### Matching a wanted band gap within crystals that contain magnesium

This search looks among 11 crystals that contain magnesium for one whose band gap equals 4.59 eV, within 0.20 eV. Candidates are calculated one after the other with LAK in VASP.

Before the search begins, the formation energy of each candidate is taken from earlier calculations and listed in the table that follows.

| candidate | formation energy (eV/atom) |
|---|---|
| Sr4MgCdSi4O14 (P-4) | -3.15 |
| MgZn3S4 (Pmm2) | -1.26 |
| BaMgGa (P4/nmm) | -0.33 |
| Y3MgO (Pm-3m) | -1.32 |
| LiMg (CsCl type) | -0.05 |
| Mg2Sb2O7 (C2/m) | -2.12 |
| MgAl2C2 (P-3m1) | -0.18 |
| MgBe2P2 (P-3m1) | -0.51 |
| MgCdSeS (Pmm2) | -1.22 |
| Mg2TiGeO6 (R3) | -2.83 |
| Mg2Cd2TeSe3 (Cm) | -1.03 |

In earlier results for crystals that contain magnesium, the band gap mostly falls as the formation energy rises, so that a higher formation energy goes with a smaller band gap. The candidates are chosen accordingly.

The search begins with Mg2Sb2O7, which gives 3.03 eV. Because the value is too low, the search turns to Sr4MgCdSi4O14, which has a lower formation energy (-3.15 eV/atom). The calculation gives 4.47 eV. That meets the target of 4.59 eV within the tolerance, and the search stops after two runs.